This search covers 9 crystals of space group I-4. The goal is a transverse speed of sound of 2.545 km/s, within 0.040 km/s. Each candidate is calculated in turn with r2SCAN in VASP 6.6.1. The table below lists the volume per atom of each candidate. These values come from earlier calculations.

```
candidate   volume per atom (Å³)
MgHgPb2As4                  29.7
MgHgGe2As4                  25.0
Al2CuAgTe4                  29.0
AlAsO4                      16.4
Mg2SiSnAs4                  25.4
MgHgSn2As4                  28.0
GaInHgTe4                   34.1
Ga4Si2SeS                   22.3
Ga2CuAgSe4                  23.3
```

Candidates are chosen with one trend in mind. In earlier results for crystals of space group I-4, those with a larger volume per atom mostly show a lower transverse speed of sound.

The first candidate is Ga2CuAgSe4. Its transverse speed of sound comes out as 2.070 km/s. This is too low. So a crystal with a smaller volume per atom is next: AlAsO4, with 16.4 Å³. It gives 2.559 km/s. The result is within the tolerance of the target. This crystal is the answer, found after two runs.